I ask which of 10 crystals of two elements has a maximum zone-centre phonon frequency without LO shift of 382 cm⁻¹, within 20 cm⁻¹, and calculate the maximum zone-centre phonon frequency without LO shift for one candidate at a time with PET-OMat-S in UPET 0.3.1. Each candidate's mean atomic mass is given below. These values are known before the search starts.

| candidate | structure | mean atomic mass (u) |
|---|---|---|
| SiC11 | Cm | 13 |
| In2Co3 | R-3m | 81 |
| PtIr7 | Fmm2 | 193 |
| ZrO | rock salt | 54 |
| Zn3Sb2 | P4_2/nmc | 88 |
| Cs5Ag3 | P3m1 | 124 |
| Co3Ag | Pmmm | 71 |
| NbO2 | rutile | 42 |
| ZrTa | Cmmm | 136 |
| GePb2 | P-3m1 | 162 |

For crystals of two elements, earlier results show that a lower maximum zone-centre phonon frequency without LO shift mostly comes with a higher mean atomic mass. This guides my choice among the candidates.

The first candidate is Co3Ag, and its maximum zone-centre phonon frequency without LO shift comes out as 252 cm⁻¹. Since the result lies below the target, I choose a candidate with a lower mean atomic mass. It is ZrO (54 u), and the result is 385 cm⁻¹. The search is complete after two runs, since this is the crystal sought.